For PdPtSe2S2 (single layer), we search for the share of S replaced by Te that gives a lattice parameter b of 6.06 Å within 0.02 Å, using PET-OMAD-S in UPET 0.3.1. A run is possible at 0, 25, 50, 75 and 100 %, and at no setting in between or beyond.

We start at 75 % and obtain 5.94 Å. The value lies below the target. A single run cannot tell the direction, so we try 25 % next and obtain 5.72 Å.

The direction is wrong. A run on the opposite side, at 100 %, gives 6.07 Å. This lies within the tolerance, so the search stops.